Target: a formation energy of -0.87 eV/atom, within 0.04 eV/atom. Candidates: 12 crystals that contain lithium. Method: PBEsol in SIESTA 5.4.2, one candidate per run.

Earlier calculations provide these mean nearest-neighbour distances for the candidates:

```
candidate    structure  mean nearest-neighbour distance (Å)
Na5LiF6           C2/m                                 2.23
LiAgO           P4/mmm                                 2.07
Li2AlBS4           I-4                                 2.11
Li6ZnS4         P6_3mc                                 2.37
Li5ZrAs2N       P4/mmm                                 2.26
Li3TaTe2Se2       Cmm2                                 2.53
Li4Zn4SbP3       P-43m                                 2.51
SrLi4N2       I4_1/amd                                 2.08
Li2Ga2Te3Se       Fmm2                                 2.55
NaSrLiGeS4         I-4                                 2.43
LiCuPt            Imma                                 2.59
Li2CdSn        Heusler                                 2.86
```

Earlier results for crystals that contain lithium show that a larger mean nearest-neighbour distance mostly goes with a higher formation energy. This guides the choice.

1. The first candidate is Li2CdSn, with a formation energy of -0.36 eV/atom.
2. Since the result lies above the target, Li2Ga2Te3Se comes next, with a smaller mean nearest-neighbour distance of 2.55 Å. Its value is -0.63 eV/atom.
3. Drawing a straight line through the two latest points gives a mean nearest-neighbour distance near 2.27 Å, so Li5ZrAs2N (2.26 Å) is next. It gives -0.86 eV/atom.

This is the crystal the search was looking for.